# Controlling the lattice parameter a of Sr2InPd2 (C2/c) through the share of Sr replaced by Ca

The question addressed here was at which share of Sr replaced by Ca the lattice parameter a of Sr2InPd2 (C2/c) would equal 10.217 Å to within 0.020 Å. It was answered with r2SCAN calculations in VASP. The grid of settings comprised 0, 25, 50, 75 and 100 % only.

Starting at 50 %, we obtained 10.313 Å.

A second run was needed to determine the direction, because the value was too high. At 75 % it gave 10.228 Å. This met the target: at 75 %, the value was 10.228 Å, after two runs in total.